## How the strain along [100] under uniaxial stress must be set to reach the wanted transverse strain in Cr2Al (I4/mmm)

We seek the strain along [100] under uniaxial stress at which Cr2Al (I4/mmm) has a transverse strain of -0.569 % (tolerance 0.060 %). The transverse strain is calculated with PBEsol, using the unnamed plane-wave code. Only -2, -1, +1 and +2 % may be used as settings for the runs.

The first run, at -2 %, gives 0.562 %. The current result is too high. Given that a crystal that is stretched in one direction usually shrinks across it, +1 % is the sensible next choice, and it yields -0.278 %. A linear estimate from the last two runs puts the target near +2.0 %. We take the closest setting, +2 %, and obtain -0.555 %. That lies within the tolerance, and the search is complete after three runs.

The runs described above are collected in the following table, in the order they were performed.

| strain (%) | transverse strain (%) |
|---|---|
| -2 | 0.562 |
| 1 | -0.278 |
| 2 | -0.555 |